Biaxial strain in the (001) plane and the strain normal to the plane of Ca2LaPC (P4mm)

For Ca2LaPC (P4mm), the question was at which biaxial strain in the (001) plane its strain normal to the plane would equal 2.13 %, within 0.20 %. It was answered with PET-OMAD-S calculations run in UPET. Runs were possible only at -1.5, -0.75, +0.75 and +1.5 %.

The first calculation was done at +0.75 % and gave -1.07 %.

The value so far was too low. Since a crystal that is stretched in a plane usually gets thinner across it, the next run used -1.5 %, which gave 2.23 %.

That value was close enough to 2.13 %, and the search stopped there, having taken two runs.

Between the runs, interpolation gave about -1.432 % as the setting for exactly 2.13 %.